## Matching a target band gap within a set of crystals of space group R-3

We search 12 crystals of space group R-3 for one with a band gap of 5.795 eV within 0.200 eV, calculating band gap with SCAN in GPAW for one candidate at a time. Crystal structures were relaxed beforehand with PBEsol. The mean atomic mass of each candidate is known beforehand and listed below.

```
candidate  mean atomic mass (u)
ZnGeO3                    37.20
La4Ti3O12                 46.91
MnGeO3                    35.11
AlInF6                    31.97
LiNbO3                    29.57
SrCaC2O6                  24.77
Ge                        72.63
GaInF6                    37.32
Li8ZrO6                   16.18
Ba2TaBiO6                 76.06
Li8PbO6                   23.91
MgTiO3                    24.03
```

Candidates are ordered using a trend found earlier for crystals of space group R-3, in which a higher mean atomic mass mostly goes with a smaller band gap. Initial candidate: La4Ti3O12, with 3.440 eV. The value falls short of the target. Li8PbO6, whose mean atomic mass is lower at 23.91 u, is calculated next. It gives 3.000 eV. The rule of thumb fails for Li8PbO6, showing that mean atomic mass is an incomplete guide. Further candidates are evaluated. With the value too low, Li8ZrO6 follows, with a lower mean atomic mass of 16.18 u. It yields 5.601 eV. With this result, the crystal matching the target of 5.795 eV is found.